This section looks for the pressure that brings the lattice parameter c of TiWO4 (Cmmm) to 2.8298 Å within 0.0010 Å. Each run is an r2SCAN calculation in the unnamed code. You can pick from 0, 2, 4, 6 and 8 GPa, and no other settings are possible for the runs.

The first run, at 2 GPa, gives 2.8448 Å. It helps to remember that pressure usually shortens the lattice parameters. Our value is too high, so 4 GPa is the next setting on the right side, and it gives 2.8373 Å.

Drawing a straight line through the last two results, the target lies near 6.0 GPa. The nearest available setting, 6 GPa, gives 2.8301 Å. The result lies within the tolerance, which completes the search.